This entry determines, by PBEsol calculations in the unnamed code, the share of Te replaced by Se at which RuTe2 (Pa-3) attains a volume per atom of 19.9 Å³ within 0.2 Å³. Calculations can be done at 0, 37.5, 50, 75 and 100 % and at no other settings.

The first run, at 0 %, gives 21.6 Å³. The first run used a setting at one end of the available range, and its result was too high. Only the settings on one side of it are left, so I run 50 % next. It gives 19.4 Å³. A straight line through the last two runs reaches the target at about 39 %. The nearest setting available is 37.5 %, which gives 20.0 Å³. The result falls inside the tolerance, and I stop the search at this point.